Out of 13 crystals that contain zinc, the goal is one with a band gap of 4.063 eV, within 0.200 eV. Candidates are calculated one after another with PBEsol in SIESTA.

From earlier calculations we already know the formation energy of each candidate:

| candidate | structure | formation energy (eV/atom) |
|---|---|---|
| Zn2CdCo6Si3 | Cmmm | −0.388 |
| Zn4TeS3 | P3m1 | −0.621 |
| K4ZnP2 | R-3m | −0.406 |
| ZnPb3 | Fm-3m | 0.166 |
| ZnCdSiGeO6 | R3 | −2.013 |
| La2ZnSiO6 | R-3 | −3.055 |
| MgZn2Hg2S5 | Imm2 | −0.735 |
| ZnFeO2 | P4/mmm | −1.017 |
| Hf2ZnO5 | Cmcm | −3.089 |
| Zn6TeSe4S | P3m1 | −0.553 |
| Zn3Ge3B2C2 | P-6m2 | 0.663 |
| Zn3Te2Se | P-3m1 | −0.205 |
| Zn2Sn2Te3Se | Cm | −0.249 |

A rule of thumb from earlier work on crystals that contain zinc: where the formation energy is higher, the band gap is mostly smaller. This guides the choice here.

For ZnFeO2, the first one tried, the band gap is 0.000 eV. That is too low, so the next candidate should have a lower formation energy: La2ZnSiO6, with −3.055 eV/atom. It gives 4.102 eV. So this crystal is the one, found after two runs.